We search for the strain along [110] under uniaxial stress that brings the mean nearest-neighbour distance of NbAs (I4_1md) to 2.6248 Å, allowing 0.0020 Å, using r2SCAN in the unnamed plane-wave code. The setting can take the values -2.25, -1.5, -0.75 and 0 %, and runs at intermediate settings are not possible.

A first run at -2.25 % yields 2.5891 Å. So far the result is too low. It is known that stretching a crystal usually moves its atoms apart. This points to -0.75 % as the next setting, which yields 2.6151 Å. The straight line through the last two results meets the target at roughly -0.19 %. Running at the nearest setting, 0 %, gives 2.6252 Å. This is within the tolerance, so the search stops here.